Target: a minimum direct gap of 1.48 eV ± 0.01 eV for SnSe2 (CdI2 type). The setting varied is number of layers, and each run is an HSE06@PBE calculation in GPAW 26.7.0. Geometry relaxation was done separately with PBE+D3(BJ), and the resulting structures were used as they stood. The available settings are limited to 1, 2, 3 and 4 layers.

The search begins at 1 layer, which yields 1.76 eV. The first run used a setting at one end of the available range, and its value was too high. Only settings on one side therefore remain, and the next is 2 layers, which gives 1.55 eV. The change was in the right sense but insufficient, so 3 layers is tried, with a result of 1.52 eV. Still short of the target, though heading the right way. Continuing to 4 layers gives 1.48 eV. That lies close enough to 1.48 eV, and the search stops after four runs.